At which share of P replaced by As does the extinction coefficient at 589 nm of MgP4 (P2_1/c) come to 0.37, within 0.02? We answered this with r2SCAN (shifted to the G0W0@r2SCAN gap) calculations in VASP 6.6.1. Only 0, 12.5, 50, 75 and 100 % are available as settings for the runs.

At 0 %, the result is 0.08.

Since the first run used an extreme setting and came out too low, the search could only continue in one direction. 12.5 % was next and gave 0.12.

From a straight line through the last two results, the target lies at about 91 %. At 100 %, the closest setting, the value is 0.46.

The linear estimate is 77 %. The nearest setting we can use is 75 %. It gives 0.37.

This meets the target within the tolerance. The search required four runs.